Fe3Co3Ni4 (P4mm): matching a target transverse strain by adjusting the strain along [001] under uniaxial stress

Our aim is a transverse strain of −1.0 % for Fe3Co3Ni4 (P4mm), within 0.1 %. The setting to vary is the strain along [001] under uniaxial stress, and each run is a SevenNet-0 calculation in SevenNet. Runs can be done at -2, -1, +1 and +2 %, but not at any setting in between or beyond.

A first calculation at −2 % yields 1.1 %. So far the value is too high. Since a crystal that is stretched in one direction usually shrinks across it, the next setting to try is +1 %, which gives −0.5 %. Drawing a straight line through the last two points puts the target near +1.9 %, so we run at +2 %, the closest setting available, and get −0.9 %. That falls close enough to −1.0 %, and the search is done.

The runs discussed so far are summarised below in the order they were done.

```
strain (%),transverse strain (%)
-2,1.1
1,-0.5
2,-0.9
```